The question is which of 9 crystals of space group Cmc2_1 has a band gap of 1.64 eV, within 0.20 eV. The band gap is calculated for one candidate at a time with LDA in GPAW 26.7.0. Relaxation of the crystal structures had been done beforehand with HSE06. The following table gives the mean atomic mass of each candidate, which is already known.

```
candidate   mean atomic mass (u)
Ga3PN2                        45
Ga3AsN2                       52
Ga3SbN2                       60
Si2N2O                        20
BaMgF4                        40
BaSnPbO4                      75
Ag2SnTe2Se                   111
Mg2PN3                        20
BaSrSnO4                      58
```

Guiding the choice is a trend seen in earlier results for crystals of space group Cmc2_1, where a higher mean atomic mass mostly goes with a smaller band gap. Starting with BaSrSnO4, the calculation gives 2.77 eV. This is too high, so a crystal with a higher mean atomic mass is next: BaSnPbO4, with 75 u. It gives 2.71 eV. The value lies above the target, so the search turns to a higher mean atomic mass and takes Ag2SnTe2Se, at 111 u. This gives 0.00 eV. After three runs, the screen ends without a match. Going by the results so far and the rule that guided the search, the wanted crystal should have a mean atomic mass between 75 u and 111 u, yet none of the untried candidates falls in that range. The closest result was that of BaSnPbO4, with 2.71 eV.